Ta4Nb2N3 (Cm): mean nearest-neighbour distance as a function of biaxial strain in the (001) plane

A search was made for the biaxial strain in the (001) plane that brought the mean nearest-neighbour distance of Ta4Nb2N3 (Cm) to 2.173 Å, within 0.001 Å, using calculations with PET-OMat-S in UPET. The calculations were restricted to -1, 0, +1 and +2 %, and no other settings were available.

A first calculation was carried out at 0 % and gave 2.158 Å.

The current value was too low, and because stretching a crystal usually moves its atoms apart, the search turned to the side this implied. At +2 % the result was 2.173 Å. As this was within the tolerance, the search stopped at that point.